The aim is to find the pressure at which the density of ZrSiC2 (R3m) reaches 4.47 g/cm³, within 0.02 g/cm³. This is determined by calculations with r2SCAN in GPAW 26.7.0. Results may be obtained at 0, 5, 10 and 20 GPa, but not at intermediate or other settings.

The initial run is made at 20 GPa and gives 4.94 g/cm³.
At this stage the result was too high. It is known that pressure raises the density. Accordingly, the search moved to 5 GPa, where the calculated value was 4.59 g/cm³.
Drawing a straight line through the two latest results gives about −0.1 GPa for the target. The run is made at 0 GPa, the nearest available setting, and yields 4.46 g/cm³.
This satisfies the tolerance. In total the search comprised three runs.